For Na2NbNO6 (R32), the question is which pressure gives a band gap of 1.435 eV within 0.030 eV. Each run is a PBE calculation in SIESTA 5.4.2. The geometries were relaxed with PBEsol prior to these calculations. The entries for this crystal cover 0, 2.5, 5, 7.5 and 10 GPa and no other settings.

Starting at 0 GPa, the run gives 1.863 eV.

A value above the target at the end of the range leaves only one direction open. The run with 2.5 GPa comes next and gives 1.609 eV.

A straight line through the last two runs reaches the target at about 4.2 GPa. The nearest available setting, 5 GPa, gives 1.431 eV.

This satisfies the tolerance. No more settings are tried.

All runs described above are listed below in the order in which they were made.

```json
[
  {"pressure (GPa)": 0, "band gap (eV)": 1.863},
  {"pressure (GPa)": 2.5, "band gap (eV)": 1.609},
  {"pressure (GPa)": 5, "band gap (eV)": 1.431}
]
```